This report covers a search among 12 films with (11-20) faces that contain oxygen for a band gap of 3.819 eV within 0.100 eV. Each candidate is calculated separately with r2SCAN in VASP.

For each candidate, the mean nearest-neighbour distance from earlier calculations is as follows.

```
candidate        crystal structure    film  mean nearest-neighbour distance (Å)
Al2O3(11-20)                   R3m   4.5 Å                                 1.76
TiSbO3(11-20)                  R3m   8.5 Å                                 1.92
BaSrO2(11-20)                P-6m2   3.6 Å                                 2.42
MgZnO2(11-20)                 P3m1   9.8 Å                                 1.93
MgScGaO4(11-20)                R3m   4.9 Å                                 1.93
KNO3(11-20)                    R3m   5.5 Å                                 1.55
AlInO3(11-20)                  R3c   5.2 Å                                 1.91
ScAlO3(11-20)                  R-3  10.0 Å                                 1.90
LiNbO3(11-20)                  R3c  10.3 Å                                 1.88
CuRhO2(11-20)                 R-3m   9.2 Å                                 1.87
SrBi2O6(11-20)               P-31m  11.2 Å                                 2.12
ZnCdO2(11-20)                  R3m   5.1 Å                                 1.95
```

For films with (11-20) faces that contain oxygen, earlier results link a larger mean nearest-neighbour distance to a mostly smaller band gap. The next candidate is chosen on that basis.

The search begins with BaSrO2(11-20), for which the result is 1.237 eV.

Too low. Moving to a smaller mean nearest-neighbour distance, SrBi2O6(11-20) (2.12 Å) is calculated and yields 1.235 eV.

The value for SrBi2O6(11-20) went the wrong way, which shows that mean nearest-neighbour distance is not all that counts. The search proceeds. Since the result is below target, CuRhO2(11-20) is chosen for its smaller mean nearest-neighbour distance of 1.87 Å. It gives 0.215 eV.

Contrary to the guiding rule, CuRhO2(11-20) is further from the target. Other factors besides mean nearest-neighbour distance are involved, and the search goes on. Since the result is below target, KNO3(11-20) is chosen for its smaller mean nearest-neighbour distance of 1.55 Å. It gives 3.881 eV.

The search ends here with this crystal. Total: four runs.